Which of the films that contain silicon has the wanted ionisation energy

Which of 10 films that contain silicon has an ionisation energy of 8.34 eV, within 0.20 eV? The ionisation energy is calculated with HSE06@PBE in GPAW 26.7.0, one candidate at a time. Before these calculations, all structures were relaxed with r2SCAN. Each candidate's band gap, known from earlier calculations, is given in the following table.

| candidate | crystal structure | film | band gap (eV) |
|---|---|---|---|
| Rb2SiF6(110) | Fm-3m | 11.9 Å | 8.71 |
| Si3Sn(001) | Cmcm | 4.0 Å, H-capped | 2.74 |
| SiSn(10-10) | wurtzite | 3.7 Å, H-capped | 2.08 |
| Ca2Si(111) | antifluorite | 4.1 Å | 0.98 |
| Cs2SiF6(110) | Fm-3m | 6.3 Å | 8.40 |
| K2SiF6(110) | Fm-3m | 5.7 Å | 8.90 |
| SiGe2Sn(110) | I-42d | 6.3 Å, H-capped | 1.96 |
| HfSiO4(010) | Cmmm | 16.4 Å | 3.41 |
| Si4GeSn(010) | Imm2 | 6.0 Å, H-capped | 1.59 |
| SiGe(11-20) | wurtzite | 7.9 Å, H-capped | 2.32 |

Earlier results for films that contain silicon show that those with a larger band gap mostly have a higher ionisation energy, and this guides the choice.

1. Starting with Rb2SiF6(110), the ionisation energy comes out as 9.86 eV.
2. Too high. Next comes Cs2SiF6(110), whose band gap is smaller at 8.40 eV, and it gives 9.47 eV.
3. Si3Sn(001) follows, as its band gap of 2.74 eV is smaller and the last result was too high. The result is 5.42 eV.
4. Too low. Next comes HfSiO4(010), whose band gap is larger at 3.41 eV, and it gives 8.31 eV.

This matches the target of 8.34 eV within the tolerance, and after four runs the crystal sought has been found.